Using PBEsol in the unnamed code, we look for the share of Ge replaced by Si at which MgCo6Ge6 (P6/mmm) reaches a mean nearest-neighbour distance of 2.385 Å, allowing 0.004 Å either way. Only a fixed set of settings is available for runs, namely 0, 33.3, 66.7, 83.3 and 100 %.

The first result, at 83.3 %, is 2.344 Å. The value is too low, but one run does not show the direction. We try 100 % next and get 2.338 Å.

That moved away from the target, so we switch to the other side and try 66.7 %. The result is 2.349 Å. The step helped but did not get us there, so we push on to 33.3 %, which gives 2.385 Å. This falls inside the tolerance, so the search is finished.